The target is a minimum direct gap of 3.60 eV for Ti3GeO8 (C2), within 0.01 eV, and the setting to find is the strain along [100] under uniaxial stress. The runs used PBEsol in VASP. Runs are possible only at -3.6, -2.4, -1.2 and 0 %.

Starting at 0 % gives 3.57 eV.
With the first run at the limit of the range giving a value that was too low, every remaining setting lies on one side of it. Next in line was −1.2 %, which gave 3.60 eV.
The result is within the tolerance. The search is finished after two runs.